We sought the share of Si replaced by B at which the lattice parameter a of Si2Ge3Sn (P3m1) reaches 4.006 Å, within 0.006 Å, using r2SCAN+rVV10 calculations in the unnamed code. Only the settings 0, 5.56, 12.5 and 25 % are accessible in the present set of runs.

Our initial setting of 12.5 % gives 3.973 Å. To establish a direction after this too-low value, we calculated at 25 %, obtaining 3.924 Å. At 5.56 %, the setting closest to the linear estimate of 4.1 %, the result is 4.008 Å. This lies within the tolerance, and the search for 4.006 Å ended after three runs.